# Screening crystals that contain niobium by density

Which of 12 crystals that contain niobium has a density of 6.8 g/cm³, within 0.3 g/cm³? We calculate the density for one candidate at a time with PBE in Quantum ESPRESSO. The mean atomic mass of every candidate is known in advance. It is listed below.

| candidate | mean atomic mass (u) |
|---|---|
| BaNbO3 (cubic perovskite) | 55.6 |
| TiNbAl2 (I-4m2) | 48.7 |
| TaNb3C4 (P-6m2) | 63.5 |
| NbP (NiAs type) | 61.9 |
| TaNbBi2 (Imm2) | 173.0 |
| CsNbO3 (R3m) | 54.8 |
| Ba4NbInO8 (C2/m) | 63.2 |
| ScNbO4 (I4_1/a) | 33.6 |
| Zr2Ti2NbN5 (C2/m) | 44.1 |
| NbIr (P4/mmm) | 142.6 |
| NbCo2Ir (P4/mmm) | 100.7 |
| LuNbO4 (Cmmm) | 55.3 |

In crystals that contain niobium, a higher mean atomic mass tends to come with a higher density. Earlier results show this, and it steers the next pick. First comes TaNbBi2, with a result of 12.4 g/cm³. This lies above the target. We move to a lower mean atomic mass and pick NbCo2Ir (100.7 u). It gives 12.8 g/cm³. The rule of thumb failed for NbCo2Ir. Its result is further from the target, so mean atomic mass is not the whole story. The search continues. Since the value is too high, the next candidate has a lower mean atomic mass. That is ScNbO4, with 33.6 u. Its result is 5.0 g/cm³. A linear estimate from the last two points gives a mean atomic mass of about 49.1 u. Of those left, TiNbAl2 comes nearest, with 48.7 u. It gives 4.9 g/cm³. TiNbAl2 breaks the rule, since its result moved away from the target. The mean atomic mass alone does not decide. We continue. Since the value is too low, the next candidate has a higher mean atomic mass. That is TaNb3C4, with 63.5 u. Its result is 8.0 g/cm³. Assuming a straight line through the last two results, the target lies at a mean atomic mass of about 57.8 u. We pick BaNbO3, whose mean atomic mass of 55.6 u is closest, and get 6.6 g/cm³. That matches the target of 6.8 g/cm³. The search ends here.